For Co9S8 (Fm-3m), the mean nearest-neighbour distance should reach 2.110 Å, within 0.002 Å. The biaxial strain in the (001) plane needed is found with r2SCAN in VASP. Calculations are available only at -2, -1, 0, +1 and +2 %.

At 0 %, the first run gives 2.128 Å.
The value so far is too high. Since stretching a crystal usually moves its atoms apart, the next setting is −1 %, which gives 2.118 Å.
A linear estimate from the last two runs puts the target near −1.8 %. The closest available setting is −2 %, which gives 2.109 Å.
This meets the target of 2.110 Å within the tolerance after three runs.